I wanted to know at which biaxial strain in the (001) plane the in-plane stress of CuAuBi2S4 (Pm) reaches 0.79 GPa, within 0.20 GPa. I answered this with calculations using PBEsol in GPAW 26.7.0. Calculations are possible at -1.5, -0.75, +0.75 and +1.5 % only, and at no other setting.

The first run, at -0.75 %, gives -0.80 GPa. So far the value is too low. Since more stretching needs more tensile stress, I moved to +0.75 %, which gives 0.79 GPa. That result lies close enough to the target of 0.79 GPa, and the search stops after two runs.